We want to find the pressure at which CdSnO2 (P4mm) has a lattice parameter c of 4.052 Å, with a tolerance of 0.020 Å. To do this, we run PBE+D3(BJ) calculations in VASP at several settings. The calculations can only be run at the following settings: 0, 1.5, 3, 4.5 and 6 GPa.

At 1.5 GPa, the starting point, the calculation yields 4.177 Å. The result so far is too high. Since pressure usually shortens the lattice parameters, the next setting should lie on the side that corrects this, so we ran 4.5 GPa, which gave 3.953 Å. From a linear estimate based on the last two runs, about 3.2 GPa should reach the target. The closest setting available is 3 GPa, giving 4.058 Å. This meets the target within the tolerance, and the search stops here. All together, three runs were made.